# A screen of crystals of space group Pmc2_1 that contain germanium by density

To find a crystal with a density of 8.205 g/cm³ within 0.200 g/cm³ among 10 crystals of space group Pmc2_1 that contain germanium, candidates are calculated one after another with SevenNet-l3i5 in SevenNet. Known values of mean atomic mass for the candidates are as follows.

```
candidate,mean atomic mass (u)
PdPtSiGe,100.55
Pd4SiGe,87.73
ScNbSiGe,59.64
Pt4SiGe,146.84
Ni4SiGe,55.91
NiPdGe2,77.59
Ni2SiGe,54.53
CoPtGe2,99.82
ScVSiGe,49.15
NiPtGe2,99.76
```

The choice is guided by earlier results for crystals of space group Pmc2_1 that contain germanium: in these, a higher mean atomic mass mostly comes with a higher density. Calculation starts with NiPdGe2, whose density comes out at 8.545 g/cm³. This is too high, so a crystal with a lower mean atomic mass is next: Ni4SiGe, with 55.91 u. It gives 8.122 g/cm³. This is the crystal sought, and the search ends.